MoS2 (P6_3/mmc): adjusting number of layers to reach a given ionisation energy

The aim is to find the number of layers at which MoS2 (P6_3/mmc) has an ionisation energy of 5.55 eV to within 0.03 eV, using LDA in GPAW 26.7.0. Relaxation of the structures had been done with PBE+D3(BJ) ahead of these runs. Calculations can only be run at the following settings: 1, 2, 3 and 5 layers.

The first run, at 5 layers, gives 5.46 eV. The opening run used the end setting and fell short. Only one side of the range is left to try, so the next run uses 3 layers, giving 5.54 eV. That falls within the tolerance, which ends the search after two runs.